This search looked among 11 crystals that contain aluminium for one with a mean nearest-neighbour distance of 2.433 Å, within 0.020 Å, calculating one candidate after another with LDA in GPAW. The mean atomic mass of each candidate was already known and is listed below.

```json
[
  {"candidate": "LuAlGa2S6 (R3)", "mean atomic mass (u)": 53.38},
  {"candidate": "Al3GaAsP3 (Amm2)", "mean atomic mass (u)": 39.81},
  {"candidate": "Al3InSb4 (P-4m2)", "mean atomic mass (u)": 85.35},
  {"candidate": "ScAlCdPt (F-43m)", "mean atomic mass (u)": 94.86},
  {"candidate": "Al2AsP (Pmn2_1)", "mean atomic mass (u)": 39.96},
  {"candidate": "GaAl3N4 (P-43m)", "mean atomic mass (u)": 25.84},
  {"candidate": "Al2B2As3P (P-6m2)", "mean atomic mass (u)": 41.42},
  {"candidate": "AlInAsP (P3m1)", "mean atomic mass (u)": 61.92},
  {"candidate": "HgAl2Se4 (I-4)", "mean atomic mass (u)": 81.49},
  {"candidate": "Li2AlAg (Heusler)", "mean atomic mass (u)": 37.18},
  {"candidate": "Al2Si2TeS (P2/m)", "mean atomic mass (u)": 44.97}
]
```

For crystals that contain aluminium, a higher mean atomic mass had mostly gone with a larger mean nearest-neighbour distance in earlier results, and this was used to decide which candidate to try.

The first candidate was Al2Si2TeS, with a mean nearest-neighbour distance of 2.374 Å. Being too low, the result pointed to a higher mean atomic mass. LuAlGa2S6 (53.38 u) was calculated next and gave 2.395 Å. From the last two results, a linear estimate placed the target near a mean atomic mass of 68.60 u. The candidate closest to this, AlInAsP with 61.92 u, gave 2.451 Å. This crystal met the target within the tolerance, so the search ended here.